The aim here is to find the pressure at which the density of BaZrAl2O6 (P2_1/c) comes to 4.760 g/cm³, within 0.020 g/cm³. Each step is an r2SCAN calculation run in VASP 6.6.1. Since calculations could be done at 0, 2.5, 5 and 10 GPa only, the question must be answered among these values.

We begin at 0 GPa and obtain 4.600 g/cm³. Because pressure raises the density and the current value is too low, the search moves to 5 GPa. The result there is 4.772 g/cm³. Since this is within the tolerance of the target value, the search is complete after two runs. For the record, interpolating between the runs gives about 4.65 GPa as the setting for exactly 4.760 g/cm³.